Target: a density of 4.997 g/cm³ for ZrSO (P2_13), within 0.005 g/cm³. Parameter: biaxial strain in the (001) plane. Method: PET-OMAD-S in UPET. Permitted settings for the runs: 0, +0.75, +1.5 and +2.25 %.

At 0 %, the calculated value is 5.066 g/cm³.

Given that the present value is too high and that stretching a crystal usually lowers its density, the appropriate next setting is +0.75 %. It gives 5.030 g/cm³.

A straight line through the last two points meets the target at about +1.44 %, so the next run is at +1.5 %, the nearest available setting. It gives 4.994 g/cm³.

This meets the target of 4.997 g/cm³ within the tolerance, and the search stops here.